### Searching crystals of three elements for a wanted band gap

Which of 11 crystals of three elements has a band gap of 1.64 eV, within 0.20 eV? We calculate the band gap with HSE06 in the unnamed plane-wave code, one candidate at a time. These calculations start from structures relaxed with PBEsol. Known in advance: the mean atomic mass of each candidate. Here it is:

```json
[
  {"candidate": "Ga2HgSe2", "structure": "R-3m", "mean atomic mass (u)": 99.60},
  {"candidate": "MgHf3N4", "structure": "Pm-3m", "mean atomic mass (u)": 76.98},
  {"candidate": "ZrVF6", "structure": "Fm-3m", "mean atomic mass (u)": 32.02},
  {"candidate": "InCuSe2", "structure": "Cmmm", "mean atomic mass (u)": 84.08},
  {"candidate": "MgSn3O4", "structure": "P-1", "mean atomic mass (u)": 55.55},
  {"candidate": "LiTaO3", "structure": "R3c", "mean atomic mass (u)": 47.18},
  {"candidate": "B2PN", "structure": "P3m1", "mean atomic mass (u)": 16.65},
  {"candidate": "Ga3PO7", "structure": "R3m", "mean atomic mass (u)": 32.01},
  {"candidate": "LaNbSe4", "structure": "C2/c", "mean atomic mass (u)": 91.28},
  {"candidate": "TaSN", "structure": "P4/nmm", "mean atomic mass (u)": 75.67},
  {"candidate": "HfTiN2", "structure": "R3m", "mean atomic mass (u)": 63.59}
]
```

We use a trend from earlier results. In crystals of three elements, the band gap is mostly smaller when the mean atomic mass is higher.

1. We calculate MgHf3N4 first. It gives 0.00 eV.
2. The result is below the target. Next: a crystal with a lower mean atomic mass, namely MgSn3O4 (55.55 u). Result: 1.65 eV.

This is the crystal we wanted. It took two runs.